# Which of the crystals of space group Cmcm meets a minimum direct gap target

The search covers 8 crystals of space group Cmcm. Sought: a minimum direct gap of 8.7 eV within 0.3 eV, calculated with LAK in VASP 6.6.1, one candidate per run. The structures used here were first relaxed with PBE.

Listed below, the mean atomic mass of every candidate, known beforehand.

| candidate | mean atomic mass (u) |
|---|---|
| ZrCuAgS3 | 60 |
| LiBF4 | 16 |
| CsAu2Br3 | 128 |
| MgTi2O5 | 25 |
| MgZr2O5 | 36 |
| MgGe2O5 | 31 |
| NaBF4 | 18 |
| MgHf2O5 | 58 |

For crystals of space group Cmcm, mean atomic mass and minimum direct gap have mostly moved in opposite directions in earlier results: a higher mean atomic mass, a smaller minimum direct gap. Candidates are picked accordingly.

Starting with MgTi2O5, the minimum direct gap comes out as 3.4 eV. Being below the target, this result points to a crystal with a lower mean atomic mass. LiBF4, whose mean atomic mass is 16 u, gives 8.8 eV. LiBF4 meets the target with 8.8 eV, after two runs.